This entry tracks a search for the biaxial strain in the (001) plane that brings the mean nearest-neighbour distance of HfSiO4 (Cmmm) to 1.8638 Å, within 0.0020 Å, using PET-MAD-S 1.6 calculations in UPET 0.3.1. Bear in mind that we can only look at -1.2, 0, +1.2 and +2.4 %, since those are the settings for which runs can be done here.

The first run, at 0 %, gives 1.8408 Å.

The value so far is too low. Since stretching a crystal usually moves its atoms apart, the next setting to try is +1.2 %, which gives 1.8524 Å.

From the last two runs, a linear estimate places the target at about +2.4 %. At +2.4 %, the closest available setting, the result is 1.8646 Å.

This is within the tolerance of the target, so the search stops here after three runs.